Sulfur-doped crystals: selection by change in volume per atom

The search covers 8 sulfur-doped crystals and seeks a change in volume per atom of 3.781 %, within 0.050 %. Each step is one PBE calculation in VASP.

Earlier calculations give the distance to the site's neighbours of each candidate:

\begin{tabular}{lrrr}
\hline
candidate & crystal structure & defect & mean distance to neighbours (Å) \\
\hline
Si2GeC & P3m1 & S-doped, cell of 36 atoms & 2.501 \\
Ta6CN2 & P-31m & S-doped, cell of 27 atoms & 2.335 \\
Li2CN2 & I4/mmm & S-doped, cell of 45 atoms & 1.624 \\
Sn2SbCl & R-3m & S-doped, cell of 28 atoms & 2.975 \\
ScN & zinc blende & S-doped, cell of 32 atoms & 2.465 \\
AlN & rock salt & S-doped, cell of 54 atoms & 2.237 \\
HfTi3CN3 & P4/mmm & S-doped, cell of 32 atoms & 2.411 \\
LiO & P6\_3/mmc & S-doped, cell of 32 atoms & 1.738 \\
\hline
\end{tabular}

In earlier results for sulfur-doped crystals, distances to the site's neighbours and changes in volume per atom mostly move in opposite directions. A larger distance to the site's neighbours thus suggests a smaller change in volume per atom. Starting with S-doped ScN, the calculation gives 3.197 %. Since the value is too low, the next candidate has a smaller distance to the site's neighbours: S-doped Ta6CN2, with 2.335 Å. Result: 3.117 %. Here the rule of thumb fails: S-doped Ta6CN2 moved the result away from the target. Distance to the site's neighbours is not the whole story. The search goes on. Since the value is too low, the next candidate has a smaller distance to the site's neighbours: S-doped AlN, with 2.237 Å. Result: 3.774 %. This matches the target of 3.781 %, so this crystal is the one sought. The search ends after three runs.